## Finding the biaxial strain in the (110) plane at which CdTe (rock salt) reaches a target strain normal to the plane

The aim is to find the biaxial strain in the (110) plane at which CdTe (rock salt) has a strain normal to the plane of 0.7 %, within 0.1 %. Each run is a MACE-MPA-0 calculation in MACE. The available settings are -1.5, -0.75, +0.75 and +1.5 %, and runs at any other setting are not possible.

The first run, at +0.75 %, gives -0.7 %. The result so far is too low, and a crystal that is stretched in a plane usually gets thinner across it. This points to -1.5 %. Result: 1.5 %.

A linear estimate from the last two runs puts the target near -0.68 %. The next run is at -0.75 %, the closest setting available, and gives 0.7 %. This matches the target within tolerance. Three runs in total.